The volume per atom of CdHg3O4 (Pm) depends on the biaxial strain in the (010) plane, and r2SCAN+D3(BJ) runs in the unnamed code are used to find where it reaches 15.380 Å³, within 0.020 Å³. The set of permitted settings is limited to -2, -1, 0, +1 and +2 %.

The search starts at 0 %, where the result is 15.304 Å³. The result is too low, and because stretching a crystal usually gives it more volume, the search moves to +2 %. This run gives 15.534 Å³. The linear estimate from the last two runs is about +0.7 %. The run at +1 %, the closest available setting, gives 15.424 Å³. Between 0 % and +1 % the result passes the target of 15.380 Å³, but both values stay outside the tolerance and no further setting is available. The best result is 15.424 Å³, at +1 %. A straight line through the two results reaches the target at about +0.6 %.